**Matching a target basal-plane phonon-limited resistivity at 300 K of In (I4/mmm) through adjustment of the biaxial strain in the (001) plane**

The aim is to determine the biaxial strain in the (001) plane at which the basal-plane phonon-limited resistivity at 300 K of In (I4/mmm) reaches 7.6 μΩ cm to within 0.1 μΩ cm. The question is addressed through calculations with PBEsol in the unnamed plane-wave code. Runs were possible at 0, +0.5, +1 and +1.5 % only, and the discussion below is confined to these settings.

The search begins at +0.5 %, where the result is 7.8 μΩ cm. The value lies above the target. To establish the direction of the dependence, the calculation is repeated at 0 %, where the result is 7.6 μΩ cm. The deviation from the target is within the tolerance. The search is accordingly complete after two runs.